Which of 11 crystals of space group P-43m has a density of 1.5 g/cm³, within 0.2 g/cm³? We calculate the density with SevenNet-l3i5 in SevenNet, one candidate at a time.

We already know the mean atomic mass of all candidates, as the following table shows.

```
candidate    mean atomic mass (u)
Ga4Sb3P                      84.4
AlCuF4                       27.8
SiGe7                        67.1
Y4Ni3PtSb4                  101.2
Na3NbS4                      36.3
AlIn3P4                      61.9
Mn3BeSe4                     61.2
Al3BAs4                      48.9
AlIn3N4                      53.4
Mn8Ru4Si3Ge                  62.5
AlIn3As4                     83.9
```

When choosing among crystals of space group P-43m, it helps that a higher mean atomic mass has mostly gone with a higher density in earlier results for such crystals. We let this guide the search. The first candidate is AlIn3P4, and its density comes out at 4.1 g/cm³. The result is above the target. We therefore move to a lower mean atomic mass and try Na3NbS4 (36.3 u), which gives 1.5 g/cm³. With that, this crystal meets the target of 1.5 g/cm³, and no further candidates need checking.